Goal: among 12 crystals that contain vanadium, a crystal with a maximum atomic spin moment of 0.64 μB (within 0.07 μB). Each candidate was run singly with LDA in SIESTA. Structures used here came from an earlier relaxation with r2SCAN. Values of density of states near the Fermi level from earlier calculations, one per candidate:

```
candidate  structure  DOS within 0.2 eV of the Fermi level (states/eV per atom)
Ca2TiVO6      P4/mmm                                                      0.262
V4CrN5          I4/m                                                      0.776
VCu8          I4/mmm                                                      0.718
Ba2TiVO6      P4/mmm                                                      0.264
Sr2VO4        I4/mmm                                                      0.328
BaSrZrVO6      F-43m                                                      0.338
Ti3VN4         Pm-3m                                                      0.571
Sr2TiVO6      P4/mmm                                                      0.262
VAg8          I4/mmm                                                      0.707
HfVO4         P4/mmm                                                      0.425
ZrTi2VN4        C2/m                                                      0.458
BaSrHfVO6      F-43m                                                      0.335
```

Earlier results for crystals that contain vanadium showed that those with a higher density of states near the Fermi level mostly had a larger maximum atomic spin moment. This guided the choice of candidates.

The search began with V4CrN5. Result: 2.17 μB. To bring the value down toward the target, a lower density of states near the Fermi level was tried: HfVO4, at 0.425 states/eV per atom, which gave 1.05 μB. A straight line through the last two results put the target at a density of states near the Fermi level of about 0.297 states/eV per atom. Of those left, Sr2VO4 came nearest (0.328 states/eV per atom) and gave 0.68 μB. Its result lay within the tolerance, so this was the crystal looked for. The search ended after three runs.